The question here is which of 10 films that contain oxygen has an electron affinity of 3.6 eV to within 0.1 eV. We calculate the electron affinity candidate by candidate with revPBE, using SIESTA 5.4.2. The crystal structures had been relaxed with PBEsol before these calculations. The following table collects the band gap for each candidate, as obtained in earlier calculations.

| candidate | crystal structure | film | band gap (eV) |
|---|---|---|---|
| BaScIO2(100) | Cmcm | 6.0 Å | 2.6 |
| HfO2(100) | P4_2/nmc | 3.6 Å | 4.0 |
| Si5S2O8(10-10) | – | 7 Å, S at the surface | 1.3 |
| Y3AlO6(010) | Cm | 5.2 Å | 3.0 |
| Mg2CdO3(100) | C2/m | 13.2 Å | 1.9 |
| Ga2O3(100) | C2/m | 11.9 Å | 2.3 |
| MgGeO3(100) | C2/m | 12.4 Å | 3.1 |
| Lu2Si2O7(110) | C2/m | 5.3 Å | 3.8 |
| Sc2O3(0001) | R-3c | 4.7 Å | 2.7 |
| InCuO2(11-20) | R-3m | 6.6 Å | 0.4 |

Among films that contain oxygen, a larger band gap has mostly gone together with a smaller electron affinity in earlier results. This trend guides which candidate we try next. Calculating Y3AlO6(010) first, we find an electron affinity of 1.3 eV. Being below the target, this calls for a candidate with a smaller band gap. Si5S2O8(10-10), at 1.3 eV, gives 5.1 eV. A linear estimate from the two latest results points to a band gap around 2.0 eV, and Mg2CdO3(100) (1.9 eV) is the nearest candidate still left. It gives 2.5 eV. None of the candidates left untried has a band gap between 1.3 eV and 1.9 eV, which is where the results and the search rule place the crystal we want. We therefore close the search without a match. Of all the crystals computed, Mg2CdO3(100) came nearest, at 2.5 eV.